For Ge (diamond), we search for the isotropic strain that gives a volume per atom of 20.51 Å³, within 0.08 Å³, using PBE as implemented in the unnamed code. We compute this quantity only at -5.25, -4.93, -0.37 and 0 %.

Starting at 0 %, we obtain a value of 23.90 Å³. So far the value is too high. The known trend that a stretched lattice has more volume per atom points toward −4.93 %, and the run there produces 20.54 Å³. This result lies within the tolerance, and the search ends.